Task: find which of 12 crystals of space group P-4m2 has a density of 5.9 g/cm³, within 0.2 g/cm³. The density is calculated for one candidate at a time with PBE in Quantum ESPRESSO.

Candidates and their known mean atomic masses:

| candidate | mean atomic mass (u) |
|---|---|
| Zr2In3Au3 | 139.7 |
| Hf3TiS8 | 70.0 |
| SiSn3 | 96.1 |
| Ga2Fe3Mo3C2 | 61.9 |
| Ga2AsP | 61.3 |
| Zr2Al3Tl3 | 109.6 |
| La2InAgSb4 | 123.4 |
| RbGaCuN2 | 49.4 |
| Ni2PCl | 46.0 |
| Ge3C | 57.5 |
| RbMgScN2 | 36.5 |
| CsHfCuN2 | 80.6 |

The choice of candidates follows a trend seen earlier for crystals of space group P-4m2. Where the mean atomic mass is higher, the density is mostly higher as well.

The first candidate is Ga2AsP. Its density comes out as 4.6 g/cm³. Too low. Moving to a higher mean atomic mass, CsHfCuN2 (80.6 u) is calculated and yields 6.7 g/cm³. A straight line through the last two results puts the target at a mean atomic mass of about 73.2 u. Of the remaining candidates, Hf3TiS8 (70.0 u) is nearest. It gives 5.8 g/cm³. The value agrees with 5.9 g/cm³ within tolerance, which identifies this crystal as the one being searched for.